Setting the mean nearest-neighbour distance of BaTiO3 (cubic perovskite) by adjusting the share of Ti replaced by Nb

We want the share of Ti replaced by Nb at which BaTiO3 (cubic perovskite) has a mean nearest-neighbour distance of 2.2241 Å, give or take 0.0030 Å, and find it with SevenNet-l3i5 in SevenNet 0.13.0. We can run calculations at 0, 33.3, 66.7 and 100 % and at no other settings.

We start at 33.3 %, which gives 2.1987 Å. That falls short of the target. To find out which way to go, we add a run at 100 %, and it gives 2.2493 Å. The linear estimate based on the last two results is about 67 %, so the next run is at 66.7 %, the nearest available setting. It gives 2.2241 Å. That is within the tolerance, and the search is complete.